**Finding the biaxial strain in the (001) plane that gives BeS2 (Cccm) a prescribed maximum zone-centre phonon frequency without LO shift**

The maximum zone-centre phonon frequency without LO shift of BeS2 (Cccm) is to be brought to 694 cm⁻¹, with a tolerance of 4 cm⁻¹, by varying the biaxial strain in the (001) plane. All values are obtained from PBEsol calculations in VASP 6.6.1. It is assumed that runs are possible at 0, +1.5, +3 and +4.5 % and at no other settings.

A first run is made at +1.5 %, and a value of 746 cm⁻¹ is obtained. The value exceeds the target, but one run does not show which way to go. A further run at 0 % is made, and 767 cm⁻¹ is obtained. The linear estimate from the last two runs is about +5.2 %. Since +4.5 % is the nearest available setting, it is chosen, and it gives 694 cm⁻¹. The required value, 694 cm⁻¹, is reproduced within the tolerance, and the search is concluded.